For a set of 9 crystals that contain aluminium, the task is to find one with an effective electron mass of 0.29 mₑ, within 0.05 mₑ. Candidates are calculated one by one with r2SCAN in VASP 6.6.1. The calculations used crystal structures that had been relaxed beforehand with PBEsol.

Earlier calculations give the following values of band gap for the candidates.

```
candidate      structure  band gap (eV)
Mg2ZnAl2Si3N8         Pm          2.604
YAl2InN4              Cm          1.947
AlBN2              P-4m2          3.613
NbAlO4          P2_12_12          2.740
LaAl3O6             P3m1          2.918
YAl2GaN4            P2/m          1.323
AlGa3Sb4             R3m          0.591
AlGaCu2O4             Pc          0.545
AlGaInP3            P3m1          1.553
```

Earlier results for crystals that contain aluminium show that those with a larger band gap mostly have a larger effective electron mass. This was used to guide the choice of the next candidate.

1. For the first candidate, AlGaInP3, the result is 0.16 mₑ.
2. Because this is too low, we move to a larger band gap and calculate YAl2InN4, whose band gap is 1.947 eV. This gives 0.24 mₑ.

This crystal is therefore the one the search was looking for.